### Which biaxial strain in the (11-20) plane brings the band gap of GaN (wurtzite) to its target value

Using WC in Elk 10.4.9, we searched for the biaxial strain in the (11-20) plane that brings the band gap of GaN (wurtzite) to 2.07 eV, with a tolerance of 0.01 eV. The structures used here were relaxed beforehand with PBEsol. Only the settings -3.6, -2.4, -1.2 and 0 % were available for runs, and no values between them have been computed.

The first run, at 0 %, gave 1.87 eV. After the first run, made at an extreme of the range, came out too low, the direction of the search was fixed, and the following run at -1.2 % produced 1.95 eV.

Since the previous step moved the right way without reaching the target, the next run was placed further on, at -2.4 %, giving 2.02 eV. Drawing a straight line through the two most recent results puts the target near -3.3 %. We therefore chose -3.6 %, which is as close as the settings allow, and found 2.08 eV. Since this is within the tolerance, the search was complete.